# Locating a crystal with a specified band gap among crystals of space group Cm

Target: a band gap of 3.555 eV, within 0.100 eV, among 13 crystals of space group Cm. Candidates are calculated sequentially with PBEsol in GPAW 26.7.0. Each candidate's formation energy has already been calculated. The values are summarised in the table below.

\begin{tabular}{lr}
\hline
candidate & formation energy (eV/atom) \\
\hline
RbKSe3 & -0.79 \\
TaNb5As3P3 & -0.91 \\
MnH4BrClO2 & -1.04 \\
MgVSbO6 & -2.03 \\
Mg3ZnS4 & -1.27 \\
TaNb3P4 & -1.10 \\
ScAlInN3 & -1.02 \\
AlIn2As3 & -0.26 \\
ZrTa3WC5 & -0.59 \\
ScAl3N4 & -1.45 \\
Sc2Nb2Al3GaSb4 & -0.33 \\
YSc2In2N5 & -1.10 \\
Ca2Sn2Te3Se3 & -0.74 \\
\hline
\end{tabular}

Earlier results for crystals of space group Cm show that those with a higher formation energy mostly have a smaller band gap, and this guides the choice of the next candidate. The calculation for ScAlInN3, the first candidate, yields a band gap of 1.988 eV. Since the value is too low, ScAl3N4 is tried next because of its lower formation energy of -1.45 eV/atom. Its result is 3.616 eV. This crystal meets the target of 3.555 eV, which concludes the search after two runs.